# Screening crystals that contain iridium by density of states near the Fermi level

Which of these 13 crystals that contain iridium has a density of states near the Fermi level of 0.486 states/eV per atom, within 0.040 states/eV per atom? We find out by running LDA in Quantum ESPRESSO on one candidate at a time. We don't relax the structures in these runs. That step uses r2SCAN, a different method, and happens first. The table gives the mean atomic mass of each candidate, which we know from the start:

```
candidate,structure,mean atomic mass (u)
Ba2TaIrO6,P4/mmm,74.4
Al4GaIr5,P4/mmm,113.9
LaIr5,P6/mmm,183.3
PtIr,Cmmm,193.7
NbAl5Ir2,I4/mmm,76.5
HfNiIrSi2,Cccm,97.1
Al4CuIr5,P4/mmm,113.3
Pt3IrSi4,Pm,111.2
NbIr6Mo,P-6m2,167.8
NiIrSi2,Pmn2_1,76.8
SrIr2PbO6,P-6m2,77.5
CuPt4Ir,I422,172.7
Ni3IrSi3Ge,Pm,65.6
```

We lean on a trend from earlier results. In crystals that contain iridium, the ones with a higher mean atomic mass mostly show a higher density of states near the Fermi level, and that tells us where to look.

First up is CuPt4Ir. It comes out at 1.222 states/eV per atom. That lands too high. We choose HfNiIrSi2, which has a lower mean atomic mass of 97.1 u, and get 0.415 states/eV per atom. The linear estimate from our last two results points to a mean atomic mass of about 103.8 u. We take Pt3IrSi4, nearest at 111.2 u, and get 0.240 states/eV per atom. The rule of thumb fails for Pt3IrSi4, whose result moves away from the target. We note that mean atomic mass isn't all that counts and keep going. Since we're below the target, we try Al4GaIr5, with its higher mean atomic mass of 113.9 u. It gives 0.361 states/eV per atom. The result is below the target, so we go for a higher mean atomic mass. With NbIr6Mo, at 167.8 u, we get 0.497 states/eV per atom. That matches what we want, so this crystal is our answer.